Our question: at what strain along [1-100] under uniaxial stress does the mean nearest-neighbour distance of BN (P6_3/mmc) reach 1.458 Å, within 0.001 Å? We answer it with rev-vdW-DF2 calculations in Quantum ESPRESSO 7.5. Runs are possible at 0, +1.2, +2.4 and +3.6 %, and at no other setting.

We start at +3.6 %. The result is 1.461 Å. We are too high at the moment. Recall that stretching a crystal usually moves its atoms apart. This points us to +1.2 %, which gives 1.454 Å. A linear estimate gives about +2.6 %. We pick +2.4 %, the closest available setting. The run gives 1.458 Å. The result lies within the tolerance. The search is over after three runs.